Tuning the density of MoTeSe (R3m) by biaxial strain in the (0001) plane

This brief looks for the biaxial strain in the (0001) plane at which MoTeSe (R3m) has a density of 7.40 g/cm³, to within 0.01 g/cm³. The calculations use PBE+D3(BJ) and are run with VASP 6.6.1. For reference, the available settings are 0, +1, +2 and +3 %, and no others.

Starting at 0 %, the calculation gives 7.70 g/cm³. It is known that stretching a crystal usually lowers its density. With the current value too high, the next setting to try is +1 %, which yields 7.59 g/cm³. The last two points define a straight line that meets the target at about +2.7 %. At +3 %, the closest available setting, the value is 7.40 g/cm³. With this, the target of 7.40 g/cm³ is reached within the tolerance, and no further runs are needed.